# Adjusting biaxial strain in the (100) plane to reach a target effective hole mass in W2Mo2Se5S3 (Cm)

For W2Mo2Se5S3 (Cm), we look for the biaxial strain in the (100) plane that gives an effective hole mass of 0.77 mₑ within 0.01 mₑ. The effective hole mass is calculated with PBE+D3(BJ), using VASP 6.6.1. Runs can be done at -1, 0, +1 and +2 %, and at no other setting.

Run 1 is at 0 % and gives 0.82 mₑ. Too high. A single run does not say which way to change the setting, so the next run is at +2 %. It gives 0.73 mₑ.

A linear estimate from the last two runs puts the target near +1.1 %. We use the closest available setting, +1 %. It gives 0.77 mₑ. This is within the tolerance, so the search ends.